Finding the strain along [0001] under uniaxial stress that gives SrCaO2 (R-3m) the wanted density

We look for the strain along [0001] under uniaxial stress at which SrCaO2 (R-3m) has a density of 4.26 g/cm³, within 0.01 g/cm³, and run r2SCAN calculations in the unnamed code to find it. The workflow accepts only -2.4, -1.2, 0, +1.2 and +2.4 % as settings, so the answer has to come from this list.

The first run, at 0 %, gives 4.30 g/cm³. The current value is too high. Physics tells us that stretching a crystal usually lowers its density. On that basis we pick +2.4 % next and get 4.24 g/cm³. The linear estimate from the last two runs points to about +1.6 %, so we run the nearest setting, +1.2 %, and get 4.27 g/cm³. That is close enough to the target of 4.26 g/cm³, and the search ends.